For TaWMo2 (P2/m), we look for the biaxial strain in the (001) plane that gives a density of 14.376 g/cm³ within 0.030 g/cm³. Each run is a calculation with PBE in GPAW 26.7.0. Only the settings -2, -1, 0, +1 and +2 % can be used in the calculations.

A first calculation is made at 0 %. The result is 14.098 g/cm³.

Because the current value is too low and stretching a crystal usually lowers its density, the setting is moved accordingly. The run at −2 % gives 14.390 g/cm³.

The result falls within the tolerance, and the search stops after two runs.